For InAs (zinc blende), the strain along [111] under uniaxial stress is varied until the mean nearest-neighbour distance equals 2.6266 Å within 0.0005 Å. All runs use GFN1-xTB in tblite 0.8.0. Only the settings -1, 0, +1 and +2 % can be used for runs.

First, 0 % is tried, giving 2.6347 Å. So far the result is too high. It is known that stretching a crystal usually moves its atoms apart. The next setting was therefore -1 %, which gave 2.6269 Å. The target is reached within the tolerance, and the search is stopped.